The task is to find, among 10 crystals of space group Cmmm, a crystal whose minimum direct gap is 4.26 eV within 0.08 eV. The calculations use HSE06@PBE in GPAW 26.7.0. They are done one candidate at a time. These calculations use structures that were relaxed with r2SCAN. We already know the mean atomic mass of every candidate. It is listed below:

```
candidate   mean atomic mass (u)
ZrSiGe2O8                   32.7
Zr2SnPb3O9                  71.1
Hf3GeO8                     61.3
CaBrCl                      51.8
Mg3ZnTe4                    81.1
Ta2O5                       63.1
Pb2OF2                      93.7
SnSiO4                      35.1
Sr2I2O                      89.0
HfSiGe2O8                   40.0
```

Among crystals of space group Cmmm, a higher mean atomic mass mostly goes with a smaller minimum direct gap. Earlier results show this. It guides which candidate to try next.

We calculate Hf3GeO8 first. Its minimum direct gap is 2.86 eV.

Too low. The next choice is HfSiGe2O8, whose mean atomic mass is lower, at 40.0 u. Its result is 4.23 eV.

This crystal is the one sought. The search took two runs.